The minimum direct gap should be 3.1 eV, within 0.2 eV. Candidates: 10 crystals that contain carbon, calculated in turn with r2SCAN in the unnamed plane-wave code. Structures were relaxed beforehand with PBEsol. The mean atomic mass is already known for every candidate:

| candidate | mean atomic mass (u) |
|---|---|
| Nb2CO (Imm2) | 53.46 |
| InCuC2O6 (R-3) | 29.84 |
| Sn3CO8 (R3m) | 41.34 |
| AlCuC2O6 (R-3) | 21.05 |
| Ti3CO8 (R3m) | 23.63 |
| Si3CO8 (C2) | 18.69 |
| SiC (P3m1) | 20.05 |
| Si2SnC3 (Imm2) | 35.15 |
| Si3CO8 (R3m) | 18.69 |
| Ge3CO8 (C2) | 29.82 |

The choice of candidates follows a trend seen earlier for crystals that contain carbon. Those with a higher mean atomic mass mostly have a smaller minimum direct gap.

The search starts at Si3CO8 (R3m), which gives a minimum direct gap of 5.7 eV. To bring the value down, InCuC2O6 is chosen for its higher mean atomic mass (29.84 u). Result: 0.6 eV. From the last two results on a straight line, the target lies at about 24.37 u in mean atomic mass. The run on Ti3CO8 (23.63 u) gives 3.2 eV. That is within the tolerance around the target of 3.1 eV, so this crystal is the answer. The search took three runs.